The aim is to find the thickness of a film with (110) faces that gives GaAlAs2 (I-42d) an electron affinity of 4.391 eV, to within 0.010 eV. Runs with WC in GPAW settle the question. All calculations start from structures that had already been relaxed with HSE06. Runs are available only at the following settings: 6, 10, 14 and 18 Å.

The first run, at 18 Å, gives 4.248 eV. Since the first value, taken at one end of the available settings, was too low, the remaining candidates all lie on a single side. Next comes 10 Å, and it gives 4.390 eV. That falls within the tolerance, which completes the search in two runs.